Goal: pick, from 15 films that contain barium, a crystal with an ionisation energy of 7.75 eV within 0.20 eV. The ionisation energy comes from r2SCAN runs in GPAW, one candidate at a time.

We already know the band gap of each candidate from earlier calculations, listed here.

| candidate | crystal structure | film | band gap (eV) |
|---|---|---|---|
| Ba2TlPCl2(11-20) | P-6m2 | 4.4 Å | 0.69 |
| BaMgC2O6(11-20) | R-3m | 5.0 Å | 4.70 |
| BaSe(001) | rock salt | 13.3 Å | 2.30 |
| BaSrTe2(001) | – | 13 Å, Ba at the surface | 1.99 |
| BaTeS2(100) | P-42_1m | 3.6 Å | 1.23 |
| BaBr2(001) | Pnma | 4.9 Å | 5.60 |
| Ba2TaBiO6(010) | C2/m | 9.1 Å | 1.06 |
| Ba2YNbO6(110) | Fm-3m | 11.9 Å | 2.93 |
| BaCdSbF(100) | P4/nmm | 4.6 Å | 0.96 |
| BaNa2S2(11-20) | P-3m1 | 11.4 Å | 2.86 |
| BaSnS2(010) | P2_1/c | 12.1 Å | 2.29 |
| BaCuO2(001) | Cmcm | 8.0 Å | 0.78 |
| Ba2PdO3(001) | Immm | 19.8 Å | 0.30 |
| CsBaI3(001) | Pnma | 10.1 Å | 4.16 |
| BaClF(100) | P4/nmm | 4.4 Å | 6.30 |

Earlier results for films that contain barium show that a larger band gap mostly goes with a higher ionisation energy. This guides the choice of the next candidate.

1. Starting with BaCuO2(001), we obtain 3.64 eV.
2. That is too low, so the next candidate has a larger band gap: BaBr2(001), at 5.60 eV. It gives 7.71 eV.

This crystal satisfies the target of 7.75 eV within the tolerance, and the search closes after two runs.